# Search over strain along a shortest lattice vector under uniaxial stress for a chosen film height of ZrSiTe (single layer)

The film height of ZrSiTe (single layer) depends on the strain along a shortest lattice vector under uniaxial stress. The aim is a value of 7.19 Å, within 0.01 Å. The runs use CHGNet 0.3.0 in the chgnet package. Calculations are available only at 0, +1, +2 and +3 %.

The starting point is 0 %. There the value is 7.24 Å. A value that is too high came from the first run. That run used a setting at the end of the range. The remaining candidates all lie on one side. +1 % comes next. The result is 7.19 Å. The target of 7.19 Å is reached within the tolerance. The search ends after two runs.